The aim here is to find the share of Cu replaced by Au at which the Debye temperature of YCu (CsCl type) reaches 220.6 K, within 2.0 K. Calculations with PET-OMAD-S in UPET provide the answer. Runs are available at 0, 33.3, 66.7 and 100 % and at no other settings.

Starting at 33.3 %, the calculation returns 247.8 K. The result lies above the target. To find out which way to go, a second run is made at 100 %, and it gives 213.3 K.

As the target sits between the results at 33.3 % and 100 %, the setting 66.7 % in between is tried next. The result is 225.3 K. In the end no setting hits the mark. The neighbouring settings 66.7 % and 100 % give results that bracket the target of 220.6 K, yet neither falls within the tolerance. The closer of the two is 66.7 %, at 225.3 K, and a straight line between the two results would reach the target at roughly 80 %.